The search asks which of 15 crystals of two elements has an elastic constant C11 of 347.33 GPa, within 10.00 GPa. The elastic constant C11 is calculated with r2SCAN in VASP, one candidate at a time.

Earlier calculations supply the volume per atom of the candidates, and the table below gathers these values.

| candidate | volume per atom (Å³) |
|---|---|
| BaPb2 (CdI2 type) | 38.0 |
| PtPb (NiAs type) | 22.4 |
| AlAg (R-3m) | 16.4 |
| SiTe2 (I-42d) | 34.6 |
| TiAs (P6_3/mmc) | 17.3 |
| SiGe (wurtzite) | 21.4 |
| SnC (zinc blende) | 16.1 |
| AuPb (NiAs type) | 25.5 |
| VN (rock salt) | 8.7 |
| InAu3 (Cu3Au type) | 18.4 |
| ZrW2 (cubic Laves) | 18.5 |
| GeO2 (P3_221) | 13.6 |
| GeSn (rock salt) | 23.6 |
| NiTe2 (Pa-3) | 21.8 |
| FeNi (P4/mmm) | 11.2 |

Earlier results for crystals of two elements show that those with a larger volume per atom mostly have a lower elastic constant C11, and this guided the choice of candidates.

Calculating TiAs first yields an elastic constant C11 of 202.72 GPa. To bring the value up, the search turns to VN, which has a smaller volume per atom of 8.7 Å³. Its result is 653.25 GPa. Drawing a straight line through the two most recent results places the target near a volume per atom of 14.5 Å³. The nearest remaining candidate is GeO2 (13.6 Å³), which yields 64.09 GPa. The last two results, joined by a straight line, point to a volume per atom of about 11.2 Å³. Since FeNi comes nearest among those left, with 11.2 Å³, it is calculated next and gives 348.92 GPa. With this the search ended, since this crystal meets the target of 347.33 GPa, after four runs in total.